For SnPbB12 (P4/mmm), I determine with PBEsol calculations in FLEUR MaX-R8.1 the pressure at which the band gap comes to 0.759 eV within 0.004 eV. All structures were relaxed with PBE prior to the calculations reported here. The settings available to me were 0, 3, 6 and 12 GPa, and I have no results in between.

I start at 6 GPa and obtain 0.804 eV. The value so far exceeds the target. To find the right direction, I make a second run at 0 GPa and find 0.760 eV. This is close enough to 0.759 eV to meet the tolerance, and I stopped there.